### Crystals that contain tellurium: screening by Grüneisen parameter

This entry searches 13 crystals that contain tellurium for a Grüneisen parameter of 1.48 within 0.05. Each candidate is calculated in turn with PBEsol in Quantum ESPRESSO 7.5.

Earlier calculations provide the formation energy for all candidates, as shown here.

```
candidate     structure  formation energy (eV/atom)
Cd2TeSe              Cm                      -0.446
Ca4TeSe3          Pm-3m                      -1.914
MgTe          rock salt                      -0.824
Ca4Te3Se          Pm-3m                      -1.722
CsYTe2             R-3m                      -1.404
Ca4TeS3           Pm-3m                      -1.987
Mg2TeSe              Cm                      -1.000
ReTeS             F-43m                      -0.415
RbKTe      half-Heusler                      -0.985
SrCa3Te4          Pm-3m                      -1.659
Be3CdTe4          P-43m                      -0.295
MgCdTe2            P3m1                      -0.591
AlCuTe2           I-42d                      -0.275
```

In earlier results for crystals that contain tellurium, those whose formation energy is higher mostly have a smaller Grüneisen parameter. The selection follows this rule, restricted to crystals that contain tellurium.

Starting with Ca4Te3Se, the calculated Grüneisen parameter is 1.62. The result exceeds the target. Next is CsYTe2, whose formation energy is higher at -1.404 eV/atom, and it gives 1.33. A linear estimate through the last two points gives a formation energy of about -1.568 eV/atom, so SrCa3Te4, at -1.659 eV/atom, is next. It yields 1.50. With this result the crystal meets the target of 1.48, after three runs in all.